### A screen of films that contain silicon by work function

Which of 12 films that contain silicon reaches a work function of 3.822 eV, to within 0.050 eV? Candidates are calculated in turn with PBEsol in VASP 6.6.1.

Earlier calculations give the mean nearest-neighbour distance of each candidate, listed in the table below.

| candidate | crystal structure | film | mean nearest-neighbour distance (Å) |
|---|---|---|---|
| HfPdSi(010) | Pnma | 5.8 Å | 2.521 |
| Ti2NiPtSi2(010) | P2_1/m | 7.4 Å | 2.379 |
| LuOs2Si2(100) | I4/mmm | 8.2 Å | 2.497 |
| NiPtSiGe(100) | Pmn2_1 | 7.0 Å | 2.329 |
| Si3Sn2C(010) | Imm2 | 11.8 Å | 2.228 |
| NiPtSi2(110) | P4mm | 6.9 Å | 2.350 |
| BaPtSi(001) | – | 10 Å, Pt at the surface | 2.593 |
| FeMoSi2(001) | P2_1 | 4.7 Å | 2.385 |
| Ta2W5Si5Ge3(100) | – | 8 Å, Ta at the surface | 2.586 |
| ZrSi(010) | Pnma | 3.8 Å | 2.549 |
| CeAlSi(110) | I4_1md | 4.4 Å | 2.612 |
| CaMgSi(11-20) | P-6m2 | 9.1 Å | 2.785 |

Earlier results for films that contain silicon show that those with a larger mean nearest-neighbour distance mostly have a smaller work function, and this guides the choice of candidates.

For LuOs2Si2(100), the first candidate, the result is 4.679 eV. The next candidate, CaMgSi(11-20), has a larger mean nearest-neighbour distance of 2.785 Å, chosen because the last result was too high. Its result is 3.836 eV. This is the crystal sought, and the search ends.